## Searching crystals that contain thallium for a wanted effective hole mass

Target: an effective hole mass of 2.35 mₑ, within 0.07 mₑ, among 9 crystals that contain thallium. Each candidate is calculated separately with AM05 in SIESTA.

Here is the band gap for each candidate, taken from earlier calculations.

| candidate | structure | band gap (eV) |
|---|---|---|
| Tl2BiAsCl8 | Immm | 1.3 |
| TlCu2Br3 | Cmcm | 2.1 |
| TiTlPSe5 | C2/m | 0.8 |
| TlBiTeSe | C2/m | 0.3 |
| Ti2Tl2AsPSe10 | Cm | 0.7 |
| TiTlAsSe5 | P-1 | 0.6 |
| Cs3TlPb4Br12 | Pm | 2.8 |
| SrTlI3 | Cmcm | 3.4 |
| TlPbI3 | Cmcm | 2.0 |

For crystals that contain thallium, previous results show the effective hole mass is mostly larger where the band gap is larger. We use this to pick the next candidate.

TlCu2Br3 goes first and comes out at 1.23 mₑ.

That's too low, so next is a crystal with a larger band gap: SrTlI3, at 3.4 eV. It gives 2.31 mₑ.

This result fits, so this crystal is the answer and the search ends.